### Which pressure gives YSi (rock salt) the wanted density

For YSi (rock salt), the pressure is changed until the density comes to 5.30 g/cm³, within 0.07 g/cm³. Method: PBEsol. Program: the unnamed code. Runs are available only at -2, -1, 0, 0.9, 2.1, 4.5, 9, 15, 22.5 and 30 GPa.

The search starts at 0 GPa. The result is 4.10 g/cm³. So far the value is too low. The search moves to 4.5 GPa because pressure raises the density. Result: 4.34 g/cm³. The last two runs, joined by a straight line, point to about 22.50 GPa. The closest available setting is 22.5 GPa, which gives 5.07 g/cm³. A linear estimate from the last two runs puts the target at about 28.17 GPa. The next run is at 30 GPa, the nearest setting. Result: 5.32 g/cm³. This is within the tolerance. The search ends.